The task is to find a thickness of a film with (110) faces for BN (zinc blende). At that thickness of a film with (110) faces, the electron affinity should be 4.17 eV, within 0.06 eV. Calculations with RPBE in SIESTA answer this. A separate method was used for the structures. They were relaxed with PBEsol first. The settings at which a calculation may be performed are restricted to 3.8, 8.9, 14 and 19.1 Å.

The search begins at 19.1 Å. There the value is 4.01 eV.
The first value was too low. It came from a setting at the end of the range. Every other setting lies on the same side. We try 14 Å and get 4.02 eV.
The value moved toward the target. It did not reach it. A run at 3.8 Å, further in the same direction, gives 5.62 eV.
Between 3.8 Å and 14 Å the value crosses the target. A run at 8.9 Å is made inside that range. It yields 4.18 eV.
This result is within the tolerance. In total the search used four runs.